### RhO2 (rutile): lattice parameter a controlled by share of O replaced by F

We look for the share of O replaced by F that brings the lattice parameter a of RhO2 (rutile) to 4.508 Å, within 0.005 Å, using r2SCAN calculations in VASP 6.6.1. Only the settings 0, 6.25, 12.5 and 25 % are available for runs.

At 0 % the first run gives 4.488 Å.

An extreme setting was tried first, and its value is too low. The search therefore moves to the remaining side, starting with 12.5 %, which yields 4.529 Å.

The last two runs give a linear estimate of about 6.1 %. At 6.25 %, the nearest available setting, the result is 4.506 Å.

The target 4.508 Å is met within the tolerance, and the search ends.